## Controlling the mean nearest-neighbour distance of NiSi2 (fluorite) with the strain along [110] under uniaxial stress

Using VASP with PBE, we search for the strain along [110] under uniaxial stress at which the mean nearest-neighbour distance of NiSi2 (fluorite) equals 2.3487 Å to within 0.0006 Å. For this question, results are available only for -2.25, -1.5, -0.75 and 0 %.

The first run, at 0 %, gives 2.3570 Å.

We know that stretching a crystal usually moves its atoms apart. With the current value too high, this points to -1.5 % as the next setting, and the run there gives 2.3490 Å. This value is close enough to the target, so the search is finished.